**Looking for a target work function among films that contain silicon**

Which of these 13 films that contain silicon reaches a work function of 4.63 eV (within 0.07 eV)? We check one candidate after another with PBE calculations in VASP 6.6.1.

The table below lists the mean nearest-neighbour distance for each candidate, as found in earlier calculations.

| candidate | crystal structure | film | mean nearest-neighbour distance (Å) |
|---|---|---|---|
| W2Si3Ge(001) | Imma | 8.0 Å | 2.5563 |
| WSiGe(100) | I4mm | 6.6 Å | 2.5942 |
| Ni4Si3Ge(001) | – | 11 Å, Ge at the surface | 2.2940 |
| TiPtSi(001) | Pnma | 14.8 Å | 2.4871 |
| CoNi2Si6(100) | Immm | 5.7 Å | 2.3178 |
| Ce2Al2SiGe(010) | Imm2 | 4.2 Å | 2.6507 |
| ZrNiSi2(100) | Pmn2_1 | 3.9 Å | 2.4286 |
| Al2Si(10-10) | CdI2 type | 22.2 Å | 2.7067 |
| BaSi2(11-20) | CdI2 type | 8.2 Å | 2.7609 |
| VSi2(0001) | P6_422 | 4.2 Å | 2.4488 |
| LaIrSi3(100) | I4mm | 8.6 Å | 2.5335 |
| TiTaSi2(11-20) | R-3m | 5.4 Å | 2.5032 |
| Co3PdSi4(001) | – | 9 Å, Pd at the surface | 2.3328 |

The choice is guided by a trend seen in earlier results for films that contain silicon: the ones with a larger mean nearest-neighbour distance mostly have a smaller work function. We start with VSi2(0001), which gives 4.33 eV. That is too low. The next candidate, Co3PdSi4(001), has a smaller mean nearest-neighbour distance (2.3328 Å) and gives 4.59 eV. The result falls inside the tolerance, so this crystal is the one we were after.